Which of 10 crystals that contain indium has a formation energy of −1.633 eV/atom, within 0.070 eV/atom? Formation energy is calculated for one candidate at a time with PBEsol in VASP. For each candidate, the volume per atom from earlier calculations is listed below.

```
candidate   structure  volume per atom (Å³)
In5BP2N4         P3m1                  16.4
AlIn3As2P2         Pm                  25.3
Sc8AlInN10       P4/m                  11.1
ScGa2In3N6         Cm                  13.9
Y6ScInN8         C2/m                  13.7
InCu4Au         F-43m                  13.8
InBi             R-3m                  28.5
In6SbAs5         P3m1                  29.3
ZrHf6InN8       Fm-3m                  11.5
AlIn3As2N2         Pm                  18.9
```

The choice of the next candidate follows a trend seen in earlier results for crystals that contain indium: a larger volume per atom mostly comes with a higher formation energy.

In6SbAs5 is calculated first. Result: −0.162 eV/atom.

Since the value is above the target, In5BP2N4 is chosen for its smaller volume per atom (16.4 Å³). Result: 0.007 eV/atom.

The result for In5BP2N4 moved away from the target, contrary to the rule of thumb. Volume per atom is therefore not the only factor. Since the value is above the target, Sc8AlInN10 is chosen for its smaller volume per atom (11.1 Å³). Result: −1.735 eV/atom.

Linear estimate from the last two results: volume per atom ≈ 11.4 Å³. Nearest remaining candidate: ZrHf6InN8 (11.5 Å³), result −1.621 eV/atom.

The result matches −1.633 eV/atom, so this crystal is the one sought. The search ends after four runs.